Search over thickness of a film with (001) faces for a target ionisation energy in BaI2 (Pnma)

This record follows a search for the thickness of a film with (001) faces that brings the ionisation energy of BaI2 (Pnma) to 7.41 eV, within 0.04 eV. All runs used HSE06@PBE in GPAW. All crystal structures were first relaxed with PBE, and the calculations were then done on those structures. Calculations are available only at the following settings: 5.4, 10.8, 16.3 and 21.7 Å.

The first run, at 21.7 Å, gives 6.43 eV. The first run was made at an extreme setting, and the result was below the target. Only one side of the range is left to try. With 10.8 Å the value is 7.28 eV. We are closer but not yet there, so the next run goes further, to 5.4 Å, and gives 7.38 eV. That is close enough to the target of 7.41 eV, and the search ends after three runs.